At what pressure does the mean nearest-neighbour distance of Tl3BiF6 (Fm-3m) come to 2.5062 Å, within 0.0020 Å? Calculations with SevenNet-0 in SevenNet 0.13.0 will settle this. We should keep in mind that runs can only be made at the following settings: 0, 0.5, 1 and 2 GPa.

We begin at 0 GPa and obtain 2.5444 Å.
The value so far is too high. Since pressure usually brings the atoms closer together, the next setting should lie on the side this indicates, and so we take 0.5 GPa, which gives 2.5342 Å.
A linear estimate from the last two runs puts the target at roughly 1.87 GPa. The nearest setting is 2 GPa, which gives 2.5072 Å.
That meets the tolerance, and we can stop after three runs.